For AlBN2 (P-6m2), the minimum direct gap depends on the pressure. This search finds the pressure that gives a minimum direct gap of 2.01 eV, within 0.01 eV. The calculations are done with LDA (VWN) in FLEUR MaX-R8.1. The structures used here come from a prior relaxation with PBE+D3(BJ). Calculations are restricted to the settings 0, 1, 2 and 4 GPa.

The starting setting is 2 GPa. The calculated value there is 2.13 eV. The result lies above the target. The direction of change is not yet known. The next run, at 1 GPa, gives 2.21 eV.

Fitting a straight line to the last two runs gives an estimate of 3.5 GPa. The run is made at 4 GPa, the nearest available setting. The result is 2.01 eV. The result is close enough to the target. The search finishes after three runs.